The task is to find the biaxial strain in its plane at which GaTe (single layer) has a mean nearest-neighbour distance of 2.589 Å, within 0.001 Å. The calculations use PBE in VASP. The available settings are limited to 0, +0.8, +1.6 and +2.4 %.

The first run is at 0 % and gives 2.587 Å. So far the value is too low. It is known that stretching a crystal usually moves its atoms apart. This points to +1.6 % as the next setting. The result is 2.599 Å. The runs at 0 % and +1.6 % bracket the target. The next run is at +0.8 %, which lies between the two. It gives 2.593 Å. Neither 0 % nor +0.8 % gives a result within the tolerance. They are neighbours, and 2.589 Å lies between their results. The nearest is 0 %, with 2.587 Å. A straight line between the two reaches the target at about +0.27 %.